Our candidates are 14 point defects in crystals that contain scandium. The goal is a defect formation energy of -4.627 eV, within 0.600 eV. Each calculation uses PBEsol in the unnamed plane-wave code and covers one crystal.

Earlier calculations give the outward shift of the neighbours of each candidate. Here they are.

```
candidate   crystal structure                                                    defect  mean outward shift of neighbours (Å)
Y3Sc4InN8                Pmmm                 Y vacancy (site 2 of 3), cell of 31 atoms                                   0.1
Sc3In2N5                 Immm                       Sc-on-In antisite, cell of 30 atoms                                  -0.1
Sc3AlIn2N6               P31m                              Sc vacancy, cell of 35 atoms                                   0.2
Sc3AlGaN5                  Cm       N vacancy (next to 1 Al and 5 Sc), cell of 29 atoms                                   0.1
Sc2AlSi2               P4/mbm                              Si vacancy, cell of 29 atoms                                   0.0
YScInN3                  I4mm  N vacancy (next to 1 In, 4 Sc and 1 Y), cell of 29 atoms                                   0.1
ScNbC2                   R-3m                              Nb vacancy, cell of 27 atoms                                   0.1
ScAlN2                 P4/mmm                              Sc vacancy, cell of 31 atoms                                   0.0
Sc3InN4                  R-3m                              In vacancy, cell of 31 atoms                                   0.1
ScTaO4                   P2/c                              Sc vacancy, cell of 23 atoms                                   0.1
ScAlGa2O6                  R3                       Al-on-Sc antisite, cell of 40 atoms                                  -0.1
ScInN2                   C2/m                       Sc-on-In antisite, cell of 32 atoms                                  -0.1
ScAl2N3                P6_3mc       N vacancy (next to 1 Al and 3 Sc), cell of 47 atoms                                  -0.1
Sc8ZrN6                   R-3         Zr-on-Sc antisite (3-fold site), cell of 30 atoms                                   0.0
```

Among point defects in crystals that contain scandium, a larger outward shift of the neighbours mostly goes with a higher defect formation energy, according to earlier results. That helps us pick the next candidate. First candidate: the Sc vacancy in ScAlN2. Its defect formation energy is 9.256 eV. That is too high. So next we pick a crystal with a smaller outward shift of the neighbours: the Sc-on-In antisite in Sc3In2N5, at -0.1 Å. It gives -4.503 eV. It meets the target within the tolerance. We have found our crystal.